For CsCl (CsCl type) I wanted the biaxial strain in the (110) plane at which the mean nearest-neighbour distance reaches 3.29 Å, within 0.01 Å. I searched for it with LDA calculations in ABINIT. The settings are limited to -4.5, -3, -1.5 and 0 %, so any run has to use one of them.

The search began at 0 %, with a result of 3.44 Å. The current value is too high. Stretching a crystal usually moves its atoms apart, so I chose -1.5 % as the next setting. It gave 3.38 Å. Closer, but not yet there. Going further, to -3 %, gave 3.33 Å. Drawing a straight line through the last two results, I expected the target near -4.2 %. The closest setting I could use was -4.5 %, which gave 3.28 Å. Since this lies within the tolerance, no further runs were needed. The search took four runs in total.

I collect all the runs from this section in the following table, in the order in which they were made.

```
strain (%)  mean nearest-neighbour distance (Å)
0                                          3.44
-1.5                                       3.38
-3                                         3.33
-4.5                                       3.28
```